The task is to find the biaxial strain in the (001) plane at which Pt3IrSi4 (Pm) has a volume per atom of 15.362 Å³, to within 0.050 Å³. The calculations use PBE in VASP. The calculations can be set up for the following settings and no others: -3, -1.5, 0, +1.5 and +3 %.

At 0 %, the first calculation yields 15.088 Å³. It is known that stretching a crystal usually gives it more volume. The value so far is too low, so the next run uses +3 %, with a result of 15.599 Å³. A straight line through the last two points hits the target at about +1.6 %. At +1.5 %, the closest available, we obtain 15.341 Å³. The result lies within the tolerance, and the target of 15.362 Å³ is met after three runs.